Finding the biaxial strain in the (110) plane for a target minimum direct gap in Si (diamond)

For Si (diamond), the biaxial strain in the (110) plane is varied until the minimum direct gap reaches 2.310 eV, within 0.030 eV. Each value comes from LDA in GPAW. Only the settings 0, +1.2, +2.4 and +3.6 % are available for runs.

A first run at 0 % yields 2.535 eV.

+1.2 % is tried next and gives 2.310 eV. It was the only direction left, because the first run used an extreme setting and its value was too high. This is within the tolerance, so the search ends.